Task: find the share of Hf replaced by Ti at which the lattice parameter a of HfSiC2 (R3m) reaches 3.233 Å within 0.006 Å, using PBE calculations in VASP. The available settings are 0, 33.3, 66.7 and 100 %, and no others.

At 33.3 %: 3.268 Å. Too high, but which way to go is not yet known. At 100 %: 3.192 Å. Drawing a straight line through the last two results gives roughly 64 %. The closest setting, 66.7 %, yields 3.229 Å. The result is close enough to 3.233 Å, so the search is complete after three runs.